The question is which of 10 films with (010) faces that contain ruthenium has a work function of 4.763 eV, to within 0.050 eV. We answer it with PBEsol calculations in the unnamed code, one candidate at a time.

We collect the mean nearest-neighbour distance of the candidates, taken from earlier calculations, in the following table.

```
candidate        crystal structure                     film  mean nearest-neighbour distance (Å)
TiTaNb2Ru4(010)                  –  12 Å, Ti at the surface                                 2.61
Ti2Ru2SO7(010)                   –   13 Å, S at the surface                                 1.93
FeCoRu(010)                      –   8 Å, Ru at the surface                                 2.40
TaNb2VRu4(010)                   –   12 Å, V at the surface                                 2.56
TiRuO4(010)                      –   13 Å, O at the surface                                 1.90
Al6CoNiRu4(010)               Cmmm                   12.4 Å                                 2.51
RuWO4(010)                    Cmmm                    3.4 Å                                 1.93
Al3CoRhRu(010)                Amm2                    4.1 Å                                 2.50
TaNb3Ru4(010)                 Cmmm                   17.8 Å                                 2.63
Ru2W2SeO7(010)                   –  14 Å, Se at the surface                                 2.00
```

In earlier results for films with (010) faces that contain ruthenium, the work function is mostly smaller where the mean nearest-neighbour distance is larger. This guides which candidate we examine next.

The first candidate, Ti2Ru2SO7(010), gives 5.213 eV. The value exceeds the target, and we choose Ru2W2SeO7(010), whose mean nearest-neighbour distance is larger at 2.00 Å. It gives 4.725 eV. This crystal meets the requirement, and no further candidates need checking.